Looking for the biaxial strain in the (001) plane that gives Zn2SnPb (Pm) a density of 8.09 g/cm³ (within 0.02 g/cm³). Using PBE in SIESTA 5.4.2. The available settings are -2, -1, 0, +1 and +2 %. Nothing in between can be run.

First run at −2 %: 8.42 g/cm³. The result is too high. From physics, stretching a crystal usually lowers its density. So the search goes to 0 %. It gives 8.25 g/cm³. From a straight line through the last two results: about +1.9 %. Nearest setting, +2 %, gives 8.08 g/cm³. That is within the tolerance. We stop here.